To find which of 13 crystals that contain calcium has a minimum direct gap of 6.9 eV within 0.3 eV, candidates are calculated singly with r2SCAN in the unnamed code. All calculations use crystal structures relaxed previously with PBEsol.

Known values of the mean atomic mass for all candidates are given below.

```
candidate	mean atomic mass (u)
SrCaPt3O8 (R3m)	64.69
BaCaSn2O6 (Pm)	51.08
Ca2NCl (R-3m)	32.40
Ca2ClF3 (R3m)	28.77
BaCaZr2O6 (Pm)	45.59
CaF2 (rutile)	26.02
SrCaCd4Sb4 (C2/m)	106.44
Ba2CaTi3O9 (Cmmm)	40.16
BaCaTi2O6 (P4/mmm)	36.91
CaF2 (Pmc2_1)	26.02
SrCaZr2O6 (I-42m)	40.61
Ca5CdO6 (Cm)	34.07
CaCdGeP2 (P6_3mc)	57.41
```

Earlier results for crystals that contain calcium show that those with a higher mean atomic mass mostly have a smaller minimum direct gap. This trend guided the choice of candidates. A first calculation for Ca5CdO6 yields 3.0 eV. Too low, so the search moves to a lower mean atomic mass. CaF2 (rutile), with 26.02 u, gives 7.6 eV. This is too high, so a crystal with a higher mean atomic mass is next: Ca2NCl, at 32.40 u. It gives 2.7 eV. The result falls short of the target. Ca2ClF3, whose mean atomic mass is lower at 28.77 u, follows and gives 6.7 eV. This is the crystal that was looked for, and the search ends.